**Biaxial strain in the (11-20) plane as a control on the density of Al2SbAs (R3m)**

At which biaxial strain in the (11-20) plane does the density of Al2SbAs (R3m) come to 3.93 g/cm³, within 0.01 g/cm³? Calculations with PBE in VASP are used to answer this. Only the settings -2, -1, 0, +1 and +2 % were available for the runs.

Starting at 0 %, the calculation gives 3.88 g/cm³.
It is known that stretching a crystal usually lowers its density. With the current value too low, this points to −2 %, and the result there is 3.99 g/cm³.
The last two runs, joined by a straight line, point to about −0.9 %. The run is made at −1 %, the nearest available setting, with a result of 3.93 g/cm³.
With this value inside the tolerance, the search stops after three runs.